The question is which of 10 crystals that contain cobalt has a formation energy equal to -0.6215 eV/atom to within 0.0200 eV/atom. Candidates are calculated one after another with PBEsol, using GPAW. The following table gives the mean atomic mass of every candidate, which is available in advance.

```
candidate   structure  mean atomic mass (u)
NbCo6W          P-6m2                  78.8
CoNiSi2        Pmc2_1                  43.4
Co2NiCu          Cmmm                  60.0
ZnCo3NiCu3      P-6m2                  61.4
Co2Ni2AsP3       Pmm2                  50.4
CoNiSiGe         Pmm2                  54.6
Co2NiPd        P4/mmm                  70.7
Co2NiCuPt2       Pmm2                 105.0
Co3Ni3Cu2        Pmm2                  60.0
Co2PBr          P-6m2                  57.2
```

Among crystals that contain cobalt, a higher mean atomic mass has mostly gone with a higher formation energy in earlier results. The next candidate is chosen on this basis.

Starting with Co2NiCuPt2, the calculation yields a formation energy of -0.0387 eV/atom.

Above target. Selecting a lower mean atomic mass: ZnCo3NiCu3, mean atomic mass 61.4 u, result 0.0732 eV/atom.

The outcome for ZnCo3NiCu3 does not follow the rule of thumb, so mean atomic mass cannot be the only relevant quantity. The search continues with the remaining candidates. To lower the result, Co2Ni2AsP3 is chosen, whose mean atomic mass is lower (50.4 u). Its value is -0.4721 eV/atom.

Linear estimate: target at mean atomic mass ≈ 47.4 u. Nearest remaining candidate: CoNiSi2, mean atomic mass 43.4 u. Result: -0.6123 eV/atom.

The value lies within the tolerance around the target of -0.6215 eV/atom, so this crystal is the one sought.